This search goes through 13 crystals that contain sulfur until one reaches an effective electron mass of 0.693 mₑ within 0.080 mₑ. Calculations use r2SCAN in the unnamed plane-wave code, one candidate at a time. The table lists the band gap of each candidate, taken from earlier calculations.

| candidate | structure | band gap (eV) |
|---|---|---|
| Tl2SeS | Ima2 | 0.6 |
| SrLi2SnS4 | I-42m | 3.0 |
| MgHg5S6 | Cm | 0.4 |
| NaLuSeS | I4_1md | 2.3 |
| Zn3CdS4 | P3m1 | 2.1 |
| Li4CuAg3S4 | I-42m | 0.5 |
| Cu4SeC4S3N4 | R3m | 2.3 |
| Sr2Sb2S3O2 | C2/m | 1.3 |
| ZrHf2SnS8 | I-42m | 1.3 |
| MgBe3Te2S2 | R3m | 2.1 |
| MgZn4SeS4 | R3m | 2.2 |
| La4MgS6O | P6_3mc | 3.2 |
| GaInTeS2 | Cc | 2.1 |

Among crystals that contain sulfur, a larger band gap has mostly gone with a larger effective electron mass in earlier results. The search uses this to pick candidates.

We start with Tl2SeS. Its effective electron mass comes out as 0.270 mₑ. The value falls short. Sr2Sb2S3O2, with a larger band gap of 1.3 eV, is tried next and gives 0.381 mₑ. Too low. The next candidate, Zn3CdS4, has a larger band gap of 2.1 eV and gives 0.188 mₑ. Zn3CdS4 goes against the rule of thumb: its result is further from the target, so other factors besides the band gap matter. Since the value is too low, we choose NaLuSeS, whose band gap is larger at 2.3 eV. The result is 0.370 mₑ. A straight line through the last two results puts the target at a band gap of about 2.7 eV. Of the remaining candidates, SrLi2SnS4 comes nearest (3.0 eV) and gives 0.674 mₑ. This crystal meets the target of 0.693 mₑ within tolerance, so the search stops.